Finding a crystal with a target Debye temperature among crystals that contain strontium

Which of 13 crystals that contain strontium has a Debye temperature of 732 K, within 20 K? We calculate the Debye temperature one candidate at a time with MACE-MPA-0 in MACE 0.3.16.

Below is the mean nearest-neighbour distance of each candidate, as obtained in earlier calculations.

```json
[
  {"candidate": "SrZrAl2O6", "structure": "P4/mmm", "mean nearest-neighbour distance (Å)": 1.9956},
  {"candidate": "Cs2Sr2Br3Cl3", "structure": "P-4m2", "mean nearest-neighbour distance (Å)": 3.1538},
  {"candidate": "Sr3Sb4", "structure": "Fdd2", "mean nearest-neighbour distance (Å)": 3.1314},
  {"candidate": "SrAl2", "structure": "cubic Laves", "mean nearest-neighbour distance (Å)": 3.0931},
  {"candidate": "BaSrZrGeO6", "structure": "F-43m", "mean nearest-neighbour distance (Å)": 2.1435},
  {"candidate": "Cs5Sr2As3", "structure": "I4/mmm", "mean nearest-neighbour distance (Å)": 3.5583},
  {"candidate": "SrCaPt6O8", "structure": "Pm-3", "mean nearest-neighbour distance (Å)": 2.1378},
  {"candidate": "SrSc2ZrO6", "structure": "Pmc2_1", "mean nearest-neighbour distance (Å)": 2.1271},
  {"candidate": "Sr2HfGeO6", "structure": "Fm-3m", "mean nearest-neighbour distance (Å)": 2.1121},
  {"candidate": "SrCuO2", "structure": "P4/mmm", "mean nearest-neighbour distance (Å)": 2.1404},
  {"candidate": "SrCaRu2O6", "structure": "Fm-3m", "mean nearest-neighbour distance (Å)": 2.1436},
  {"candidate": "Sr4Pd8BiSbAs4P2", "structure": "I4mm", "mean nearest-neighbour distance (Å)": 2.7048},
  {"candidate": "Sr3Cu2O5", "structure": "Immm", "mean nearest-neighbour distance (Å)": 2.1567}
]
```

Earlier results for crystals that contain strontium show that those with a larger mean nearest-neighbour distance mostly have a lower Debye temperature. This guides the choice of candidates.

First, Cs5Sr2As3: the result is 154 K.

Too low. The next choice is Sr2HfGeO6, whose mean nearest-neighbour distance of 2.1121 Å is smaller, and its result is 541 K.

To raise the value, the next candidate has a smaller mean nearest-neighbour distance. This is SrZrAl2O6 at 1.9956 Å, giving 734 K.

This is within the tolerance, so this crystal is the one sought.